The task is to find which of 14 point defects in crystals that contain indium reaches a substitution energy of 6.036 eV ±0.200 eV. Candidates are run one by one with r2SCAN in VASP. Previous calculations provide the change in volume per atom for each candidate, listed below.

| candidate | crystal structure | defect | change in volume (%) |
|---|---|---|---|
| Al3InP4 | P-4m2 | Sn-doped, cell of 32 atoms | 0.18 |
| ScAl2InO6 | P-3m1 | Cl-doped, cell of 40 atoms | 4.19 |
| InAlN2 | P3m1 | Mg-doped, cell of 36 atoms | 0.98 |
| Ga5In3N8 | P3m1 | Cd-doped, cell of 48 atoms | 1.51 |
| Mg2InSbN4 | Pmn2_1 | As-doped, cell of 32 atoms | -2.08 |
| Ga5InP6 | P3m1 | Cd-doped, cell of 36 atoms | 1.07 |
| Ga2InAs3 | P3m1 | Sn-doped, cell of 36 atoms | 1.26 |
| Al2In2AsP3 | Pm | Si-doped, cell of 32 atoms | -0.22 |
| AlInB2P4 | Amm2 | Sn-doped, cell of 32 atoms | 1.53 |
| InIr3 | Cu3Au type | Zn-doped, cell of 32 atoms | -1.03 |
| AlGa2In2Sb5 | R3m | Cd-doped, cell of 40 atoms | 0.49 |
| Al4GaInAs6 | C222 | Sb-doped, cell of 24 atoms | 2.23 |
| YSc3InN5 | R3m | Si-doped, cell of 30 atoms | 4.59 |
| Al3In2AsP4 | R3m | Ge-doped, cell of 40 atoms | -0.79 |

Going by past results for point defects in crystals that contain indium, those with a larger change in volume per atom mostly show a higher substitution energy, and the candidate is chosen accordingly.

1. First up: Sn-doped Al3InP4, giving 1.633 eV.
2. Fell short. Next, Cl-doped ScAl2InO6, whose change in volume per atom is larger at 4.19 %, gives 6.048 eV.

It matches 6.036 eV, which ends the search after two runs.